## Choosing the pressure for a target volume per atom in NiCu (R-3m)

The task is to find the pressure at which the volume per atom of NiCu (R-3m) reaches 10.61 Å³, within 0.01 Å³. We answer this with PBEsol calculations in the unnamed plane-wave code. Calculations are limited to this set: 0, 1.5, 3 and 4.5 GPa.

Starting at 0 GPa, we obtain 10.76 Å³.
The result so far is too high. Since pressure lowers the volume per atom, the next run uses 3 GPa, which gives 10.60 Å³.
That is close enough to 10.61 Å³, and the search ends after two runs.
For the record, interpolation between runs gives about 2.81 GPa for exactly 10.61 Å³.